At which thickness of a film with (0001) faces does VSi2 (P6_422) have a density of states near the Fermi level of 0.633 states/eV per atom, to within 0.008 states/eV per atom? Calculations with PBEsol in VASP 6.6.1 are used to answer this. Runs are possible only at the following settings: 6.3, 8.4, 10.5 and 12.6 Å.

The first run, at 6.3 Å, gives 0.802 states/eV per atom. Starting from an end setting gave a result that is too high. The search therefore proceeds in the one direction left open, to 8.4 Å, where the result is 0.670 states/eV per atom. The last change moved toward the target without reaching it, and 12.6 Å, further on, gives 0.635 states/eV per atom. Being within the tolerance, this result concludes the search.